**Worked example: choosing among crystals of space group Pmc2_1 by maximum zone-centre phonon frequency without LO shift**

Using PET-OMat-S calculations in UPET, one crystal at a time, we look among 13 crystals of space group Pmc2_1 for a maximum zone-centre phonon frequency without LO shift of 465.0 cm⁻¹, within 30.0 cm⁻¹.

We start from what earlier calculations have already established, namely the mean nearest-neighbour distance of each candidate, given in the table that follows.

| candidate | mean nearest-neighbour distance (Å) |
|---|---|
| TiCoNi2Si2 | 2.31 |
| YGaN2 | 2.05 |
| LiMnSnO4 | 1.97 |
| TiPtGe2 | 2.57 |
| B2PN | 1.70 |
| VPdSi2 | 2.46 |
| HfWO5 | 1.87 |
| FeNiGe2 | 2.35 |
| HfCo2WSi2 | 2.39 |
| Hf2SiGe | 2.63 |
| NiRuSi2 | 2.36 |
| VPt2Si3 | 2.45 |
| ZrCoGe2 | 2.50 |

Earlier results for crystals of space group Pmc2_1 show that mean nearest-neighbour distance and maximum zone-centre phonon frequency without LO shift mostly move in opposite directions, so that a larger mean nearest-neighbour distance tends to go with a smaller value of maximum zone-centre phonon frequency without LO shift. We use this to guide the choice among the candidates.

The search opens with TiPtGe2, whose maximum zone-centre phonon frequency without LO shift is 287.3 cm⁻¹.

The value lies below the target, so the next candidate should have a smaller mean nearest-neighbour distance. We take FeNiGe2, with 2.35 Å, and obtain 299.5 cm⁻¹.

That falls short, so we pick a candidate with a smaller mean nearest-neighbour distance, namely YGaN2 (2.05 Å), which yields 625.1 cm⁻¹.

Joining the last two results by a straight line, we expect the target near a mean nearest-neighbour distance of 2.20 Å. The closest remaining candidate is TiCoNi2Si2, at 2.31 Å, which yields 453.6 cm⁻¹.

With this result the search ends, since the crystal matches the target of 465.0 cm⁻¹.